PBEsol calculations in VASP 6.6.1 are used to find the pressure at which the elastic constant C12 of CaCO3 (R-3c) equals 82.53 GPa to within 3.00 GPa. Runs are available at 0, 2.5, 5 and 7.5 GPa and at no other settings.

A first calculation at 0 GPa returns 64.80 GPa. With the starting setting at the edge of what is available and its result below the target, the search can only proceed in one direction. It moves to 2.5 GPa, where the calculation returns 77.51 GPa.

The change was in the right direction but too small. Going further, to 5 GPa, gives 90.39 GPa. Since 2.5 GPa and 5 GPa are neighbours among the available settings and the target of 82.53 GPa lies between their results, there is nothing further to try. Neither result is within the tolerance. The nearer one belongs to 2.5 GPa, at 77.51 GPa. Interpolating linearly between them, the target would be met at roughly 3.5 GPa.